Using UPET and PET-MAD-S 1.6, we search for the strain along [001] under uniaxial stress at which MoSi2 (I4/mmm) reaches a density of 6.23 g/cm³ within 0.01 g/cm³. Calculations are available only at the following settings: -2.4, -1.2, 0, +1.2 and +2.4 %.

The first run, at 0 %, gives 6.33 g/cm³. Recall that stretching a crystal usually lowers its density. The value so far being too high, the next run takes +1.2 %, and the result is 6.28 g/cm³.

From a linear estimate based on the last two results, the target lies near +2.4 %. At +2.4 %, the closest setting, the result is 6.23 g/cm³. We have reached the target of 6.23 g/cm³ within the tolerance, so we stop.